Tuning the lattice parameter b of AlGa3O6 (Cm) by pressure

AlGa3O6 (Cm), lattice parameter b. Want 2.9900 Å, within 0.0030 Å. Will scan pressure. PBEsol calculations in VASP. The available settings are 0, 3, 6, 9 and 12 GPa. Nothing in between can be run.

Started at 0 GPa. Result: 3.0063 Å.

3 GPa is next, because pressure usually shortens the lattice parameters and the value so far is too high. It gives 2.9913 Å. This is within the tolerance of the target. The search ends.